Calculations with PBE0@PBE, performed in GPAW 26.7.0, are used to find the strain along [001] under uniaxial stress at which SiO2 (I4_1/amd) has a band gap of 9.06 eV, allowing a deviation of 0.01 eV. Structural relaxation was done separately, with PBEsol, before the properties were calculated. Calculations are available only at the settings -2, -1, 0, +1 and +2 %.

Starting at 0 %, the calculation produces 8.93 eV.

The first result falls short of the target. To learn which way the value changes, a second run is made at −2 %, and it yields 9.06 eV.

This is close enough to the target of 9.06 eV, and the search stops.